Films that contain phosphorus: locating a crystal with a prescribed electron affinity

From 9 films that contain phosphorus, a crystal with an electron affinity of 3.782 eV, within 0.040 eV, was sought. Each candidate was calculated individually with PBEsol in VASP.

The table below gives the band gap for each candidate, as obtained in previous calculations.

| candidate | crystal structure | film | band gap (eV) |
|---|---|---|---|
| ZnGeP2(110) | I-42d | 7.7 Å | 0.594 |
| Al2In3SbP4(010) | Cm | 4.1 Å | 1.638 |
| LiCrPBr(11-20) | P3m1 | 7.0 Å | 0.170 |
| AlGa3As3P(010) | Cm | 4.0 Å | 1.644 |
| Al3SbAsP(010) | Cm | 8.2 Å | 0.979 |
| Al3In2As2P3(11-20) | R3m | 4.0 Å | 1.878 |
| AlGa2In2P5(11-20) | R3m | 7.9 Å | 1.243 |
| Al5InAs3P3(010) | Cm | 6.0 Å | 0.372 |
| Al5Sb2P3(100) | I-4m2 | 4.1 Å | 1.132 |

Earlier results for films that contain phosphorus showed that those with a larger band gap mostly had a smaller electron affinity. This guided the choice of candidates.

1. The search began with AlGa2In2P5(11-20), which gave 4.150 eV.
2. As the last result was too high, the search moved to a larger band gap and took AlGa3As3P(010) (1.644 eV), giving 3.772 eV.

This value agreed with the target of 3.782 eV within the tolerance, and the crystal was taken as the one sought.